Goal: among 11 crystals of space group Pmmm, find one with a mean nearest-neighbour distance of 2.467 Å within 0.030 Å. Each candidate is calculated in turn with PBEsol using VASP 6.6.1. Already known for every candidate is its mean atomic mass, given here.

```
candidate,mean atomic mass (u)
Ti2TaPdSi4,62
Hf2AlPt,145
Fe7Ni,56
MnMoB4,32
ErHfC4,66
Cd4Se3S,90
Fe3Ni8Au,70
MnFeCo2Ni2Pd2,70
Ti2AlCu,47
Ti2TaNbB8,38
Hf2SiGeO8,49
```

Earlier results for crystals of space group Pmmm show that those with a higher mean atomic mass mostly have a larger mean nearest-neighbour distance. This guides the choice.

For Hf2AlPt, the first candidate, the mean nearest-neighbour distance is 2.859 Å.

Too high. Turning to a lower mean atomic mass, the next candidate is Cd4Se3S (90 u), which gives 2.763 Å.

That is too high, so a crystal with a lower mean atomic mass is next: ErHfC4, whose mean atomic mass is 66 u. It gives 1.883 Å.

Too low. Turning to a higher mean atomic mass, the next candidate is Fe3Ni8Au (70 u), which gives 2.462 Å.

The search ends here, after four runs: this crystal meets the target, 2.467 Å.